Pressure and the volume per atom of Ni3Ge (Cu3Au type)

At which pressure does the volume per atom of Ni3Ge (Cu3Au type) reach 10.86 Å³, within 0.02 Å³? Calculations with PBEsol in VASP answer this question. Runs are restricted to 0, 2, 4, 6 and 8 GPa, and no intermediate settings can be computed.

Starting at 0 GPa, the calculation yields 10.96 Å³. So far the value is too high. Since pressure lowers the volume per atom, the next setting lies on the side that corrects this, and 4 GPa gives 10.77 Å³. According to a straight line through the last two runs, about 2.1 GPa should meet the target. The run at 2 GPa, the closest setting, gives 10.86 Å³. With this, the search is complete after three runs.